The task is set for MgS (rock salt). At which biaxial strain in the (001) plane does its basal-plane lattice thermal conductivity at 300 K come to 19.26 W/(m K), within 2.00 W/(m K)? Calculations with PBEsol in VASP are used to answer this. No settings other than -3, -1.5, +1.5 and +3 % can be used for the runs.

The search is started at −1.5 %. The result is 23.45 W/(m K). This result is too high. To find the direction, a second run is needed. At −3 %, it gives 29.02 W/(m K).

That step led away from the target. The next run is made at +1.5 %, giving 12.43 W/(m K). The target of 19.26 W/(m K) is bracketed by −1.5 % and +1.5 %. These settings are neighbours, so nothing lies between them. Neither result is within the tolerance. −1.5 % gives the closest value, 23.45 W/(m K). The estimate from a straight line between the two is about −0.4 %.

The table below lists each run from the text above. The order is that in which the runs were made.

| strain (%) | basal-plane lattice thermal conductivity at 300 K (W/(m K)) |
|---|---|
| −1.5 | 23.45 |
| −3 | 29.02 |
| 1.5 | 12.43 |